# Finding the share of N replaced by C that gives VN (WC type) a desired distance to the site's neighbours

This section seeks the share of N replaced by C at which VN (WC type) attains a distance to the site's neighbours of 2.0663 Å, to within 0.0003 Å, using PET-MAD-S 1.6 as implemented in UPET. Calculations are available only at 0, 5.56, 12.5 and 25 %, so the answer can be given only in terms of these settings.

Starting at 5.56 %, the first run returns 2.0654 Å. This is too low, and a single run does not show in which direction the setting should move, so a second run is made at 0 %, giving 2.0576 Å.

The change took the result further from the target, so the next calculation is made on the other side, at 12.5 %, and returns 2.0661 Å. The result is thus within the tolerance, which concludes the search after three runs.